I wanted to find the biaxial strain in the (0001) plane at which Si3GeO8 (P3) has a volume per atom of 16.154 Å³, give or take 0.020 Å³, and used r2SCAN in VASP 6.6.1 to get there. Runs are only possible at -1.5, -1, -0.5 and 0 %, so I'll stick to those.

I started at -0.5 % and got 16.015 Å³. At this point the value is too low. Since stretching a crystal usually gives it more volume, I moved to 0 %, which gave 16.158 Å³. Since this is within the tolerance, I ended the search here.